Which of 12 crystals of space group R-3 has a Young's modulus of 128.80 GPa, within 7.00 GPa? The Young's modulus is calculated for one candidate at a time with r2SCAN in the unnamed plane-wave code.

Each candidate's formation energy is already available from earlier calculations, as shown here.

| candidate | formation energy (eV/atom) |
|---|---|
| AlCuC2O6 | -1.711 |
| MgTiO3 | -3.244 |
| PdPt3Se8 | -0.221 |
| ZnSnO3 | -1.720 |
| Al3GaO6 | -2.912 |
| MnCoF6 | -2.546 |
| Li2NbBiO6 | -2.037 |
| Al6Ru | -0.297 |
| Lu3GaO6 | -3.413 |
| Pd3PtSe8 | -0.266 |
| TiNiO3 | -2.479 |
| Li2TaNbO6 | -2.849 |

The choice follows a trend from earlier results for crystals of space group R-3: where the formation energy is higher, the Young's modulus is mostly lower.

The first calculation, for Li2TaNbO6, gives a Young's modulus of 259.74 GPa.

To bring the value down, the next choice has a higher formation energy: AlCuC2O6, with -1.711 eV/atom, giving 78.52 GPa.

A straight line through the two latest results reaches the target at a formation energy near -2.027 eV/atom. Li2NbBiO6 has the closest formation energy of the remaining crystals, -2.037 eV/atom, and yields 210.02 GPa.

The last two results, joined by a straight line, point to a formation energy of roughly -1.836 eV/atom. Among those left, ZnSnO3 is closest at -1.720 eV/atom, and its result is 131.83 GPa.

This crystal is the one that was looked for, so the search ends after four runs.